### Finding the biaxial strain in the (001) plane at which Ga2O3 (C2/m) reaches a given minimum direct gap

The minimum direct gap of Ga2O3 (C2/m) depends on the biaxial strain in the (001) plane. We seek the setting that gives 2.41 eV, within 0.04 eV, using calculations with revPBE in GPAW 26.7.0. It should be mentioned that the crystal structures had been relaxed with PBEsol before these values were calculated. Only the settings 0, +1.5, +3 and +4.5 % may be used for runs. Intermediate values are not accessible.

Starting at +4.5 %, we obtain 1.64 eV. The first run was placed at one end of the range of settings, and its result came out too low. Only settings on one side are left to try, so the search moves to +3 %, which gives 1.91 eV. Drawing a straight line through the two most recent points, we expect the target at roughly +0.2 %. The closest setting we can use is 0 %. It gives 2.40 eV. At 0 % we obtain 2.40 eV, which is within the required tolerance of the target. This concludes the search after three runs.